### Tuning the volume per atom of Li2GaAu (F-43m) by pressure

This entry seeks the pressure at which Li2GaAu (F-43m) has a volume per atom of 12.66 Å³. A deviation of 0.10 Å³ is accepted. The runs use PBEsol in GPAW. The permitted settings are 0, 5, 10 and 15 GPa. Runs at other settings are not possible.

At 0 GPa the result is 14.69 Å³.
The value so far is too high. It is known that pressure lowers the volume per atom. The next setting is chosen on the side this points to. That setting is 10 GPa. It gives 13.18 Å³.
By a linear estimate, the target lies near 13.4 GPa. The next run uses 15 GPa, which is nearest. It gives 12.68 Å³.
The result matches the target of 12.66 Å³ within the tolerance. The search stops after three runs.